The aim was to identify the strain along [11-20] under uniaxial stress at which YNi4B (P6/mmm) has a volume per atom of 11.938 Å³, within 0.020 Å³. To this end, PBEsol calculations were carried out with VASP. Runs can be performed only at the settings -1.5, 0, +1.5 and +3 %, and no intermediate values are accessible.

A first run at 0 % gave 11.974 Å³.

The value obtained so far was too high. Since stretching a crystal usually gives it more volume, the search moved to −1.5 %, which gave 11.892 Å³. No setting was found that meets the tolerance. The results for −1.5 % and 0 %, two neighbouring settings, lie on either side of 11.938 Å³. With 11.974 Å³, 0 % comes closest. Interpolating linearly between the two results gives an estimate of about −0.7 %.